### Screening crystals that contain gallium for a chosen band gap

Let's find a crystal among 12 crystals that contain gallium whose band gap is 1.040 eV, within 0.100 eV. We run SIESTA with LDA on one candidate at a time. The geometry of each crystal comes from an earlier relaxation with PBEsol.

Here is the mean atomic mass of each candidate, known before the search starts.

```
candidate    structure  mean atomic mass (u)
Na2Ga2Te3Se       Fmm2                    81
Ga2AsP             R3m                    61
HfGaCo           P-62m                   102
AlGaIn2N4           Cm                    48
MgZnGa4O8        F-43m                    35
ScGaO3             R32                    33
Al3Ga2In3N8         Cm                    42
Al3GaSb4         P-4m2                    80
ScAl3Ga2N6          Cm                    29
Al3Ga2As3P2         Cm                    51
Ga3Ni2Ru         P-3m1                    71
Mn2Ga5          P4/mbm                    65
```

For crystals that contain gallium, earlier results suggest that a higher mean atomic mass mostly goes with a smaller band gap. That tells us which candidate to try.

The first candidate is Na2Ga2Te3Se, which gives 0.292 eV. This is below the target. The next crystal is Ga3Ni2Ru, whose mean atomic mass of 71 u is lower. It gives 0.000 eV. With Ga3Ni2Ru we actually got further from the target, which the rule of thumb didn't predict. Clearly the mean atomic mass doesn't decide everything. With the value below the target, AlGaIn2N4 is tried next for its lower mean atomic mass of 48 u. The result is 1.113 eV. That matches the target of 1.040 eV, and we can stop after three runs.